We look for the pressure that brings the lattice parameter a of SiC (P6_3/mmc) to 3.070 Å, allowing a deviation of 0.001 Å. Each run uses r2SCAN+rVV10 in VASP. Only the settings 0, 2, 4 and 8 GPa are available for the runs, so the answer has to be one of these.

A first run is made at 0 GPa, and it gives 3.078 Å.

It is known that pressure usually shortens the lattice parameters. Since the value so far is too high, this points the search toward 2 GPa, and that setting gives 3.070 Å.

This meets the target of 3.070 Å within the tolerance, and the search ends.